Which of 11 films that contain bromine has an electron affinity of 2.55 eV, within 0.10 eV? The electron affinity is calculated with PBE0@PBE in GPAW 26.7.0, one candidate at a time. Structures were not relaxed with the method used here but earlier, with r2SCAN.

For each candidate, the band gap was obtained in earlier calculations. The values are collected here.

| candidate | crystal structure | film | band gap (eV) |
|---|---|---|---|
| Na3BrCl2(110) | I4/mmm | 8.6 Å | 6.7 |
| RbBrO3(11-20) | R3m | 12.3 Å | 6.4 |
| Mg4PBr5(10-10) | P-62m | 6.8 Å | 4.2 |
| BaBr2(001) | Pnma | 9.9 Å | 6.4 |
| Rb2SnBr6(111) | Fm-3m | 18.4 Å | 3.2 |
| H4BrN(110) | P-43m | 8.4 Å | 5.6 |
| RbBr(110) | rock salt | 12.4 Å | 5.6 |
| K2HBrO(100) | P2_1/m | 12.6 Å | 5.7 |
| SrBrF(100) | P4/nmm | 8.3 Å | 6.1 |
| Cs2SnBr6(111) | Fm-3m | 12.5 Å | 3.5 |
| CsCdBr3(10-10) | P6_3/mmc | 6.6 Å | 5.1 |

Earlier results for films that contain bromine show that those with a larger band gap mostly have a smaller electron affinity, and this guides the choice. First, SrBrF(100) is calculated, giving 1.12 eV. With the value below the target, CsCdBr3(10-10) is chosen for its smaller band gap of 5.1 eV. It yields 1.83 eV. From a linear estimate based on the last two results, the target lies near a band gap of 4.1 eV. We take Mg4PBr5(10-10) (4.2 eV) and get 2.58 eV. This crystal matches the target of 2.55 eV within the tolerance, so it is the one we were looking for.